# Locating a target minimum direct gap within crystals that contain silicon

The minimum direct gap of 15 crystals that contain silicon is computed candidate by candidate at the PBE0 level in PySCF until a value of 6.6 eV within 0.2 eV is obtained. Structural relaxation was performed separately, using PBE, before the properties were computed. The mean atomic mass of each candidate, known beforehand, is listed below.

| candidate | mean atomic mass (u) |
|---|---|
| Si2Ge (P3m1) | 43 |
| Si7Sn (P-43m) | 39 |
| SiC (zinc blende) | 20 |
| Si3As4 (P-43m) | 55 |
| SiGe2C3 (P3m1) | 35 |
| TiPtSi (half-Heusler) | 90 |
| SiC (P6_3mc) | 20 |
| Si2TeS3 (C2) | 47 |
| HfPtSi (half-Heusler) | 134 |
| Si3Sn (P3m1) | 51 |
| SiSnC2 (P3m1) | 43 |
| SiGe5 (P3m1) | 65 |
| Si4Ge3Sn (Cm) | 56 |
| SiPbC2 (P3m1) | 65 |
| Si2Sn (P3m1) | 58 |

Earlier results for crystals that contain silicon show that a higher mean atomic mass mostly goes with a smaller minimum direct gap, and this trend is used to guide the choice of candidates. Calculation of the first candidate, Si4Ge3Sn, gives 1.5 eV. The result lies below the target, and the next candidate is therefore SiC (zinc blende), whose mean atomic mass is lower at 20 u. A value of 6.7 eV is obtained. This crystal is therefore the one sought, and the search was ended after two runs.